Target mean nearest-neighbour distance for InTlS3 (R3m): search over biaxial strain in the (0001) plane

At which biaxial strain in the (0001) plane does the mean nearest-neighbour distance of InTlS3 (R3m) come to 2.6380 Å, within 0.0010 Å? Calculations with PBE+D3(BJ) in Quantum ESPRESSO 7.5 are used to answer this. Runs can be performed at -1, 0, +1 and +2 %, and at no other setting.

Starting at +1 %, the calculation returns 2.6282 Å. It is known that stretching a crystal usually moves its atoms apart. As the value was too low, the search moved to +2 %, and the result was 2.6381 Å. This meets the target within the tolerance. In total, two runs were needed. By interpolation between the runs, the value 2.6380 Å corresponds to about +1.99 %.